Finding the biaxial strain in the (0001) plane that gives Li2TaNbO6 (R3) a chosen volume per atom

The question is at which biaxial strain in the (0001) plane the volume per atom of Li2TaNbO6 (R3) reaches 10.792 Å³, within 0.030 Å³. We answer it with PBEsol calculations in VASP 6.6.1. Each run must use one of the settings -2, -1, 0, +1 and +2 %. Other settings are not available.

We begin with 0 %, which yields 10.511 Å³. Known from physics: stretching a crystal usually gives it more volume. With the current value too low, the search moves to +2 % and obtains 10.811 Å³. The target is reached within the tolerance after two runs, and the search is complete.